A survey of crystals of three elements in pursuit of a target formation energy

The task is to find, among 11 crystals of three elements, one whose formation energy equals -0.69 eV/atom to within 0.03 eV/atom. Candidates are calculated one after another with PBE, using GPAW 26.7.0.

Previous calculations have established the mean nearest-neighbour distance of all the candidates, which are summarised in the table below.

\begin{tabular}{lr}
\hline
candidate & mean nearest-neighbour distance (Å) \\
\hline
Mn2ZnSe4 (spinel) & 2.507 \\
YInN2 (I4\_1/amd) & 2.322 \\
Zr2VZn3 (R-3m) & 2.746 \\
GaAlP2 (P-4m2) & 2.389 \\
AlB2N3 (R32) & 1.530 \\
MnCoSe (half-Heusler) & 2.437 \\
CoNiF4 (Cmmm) & 2.029 \\
Cd3Pt3Sn2 (Pmm2) & 2.730 \\
GaMo4Te8 (F-43m) & 2.647 \\
CoCu2Ag (C2/m) & 2.580 \\
Fe2Ni3Pt3 (Cmmm) & 2.601 \\
\hline
\end{tabular}

In crystals of three elements, as earlier calculations show, a larger mean nearest-neighbour distance mostly coincides with a higher formation energy. The search takes this tendency as its guide. Calculated first, MnCoSe has a formation energy of -0.02 eV/atom. Since the value is too high, the next candidate should have a smaller mean nearest-neighbour distance. YInN2, with 2.322 Å, gives -0.69 eV/atom. The result identifies this crystal as the one sought, which concludes the search.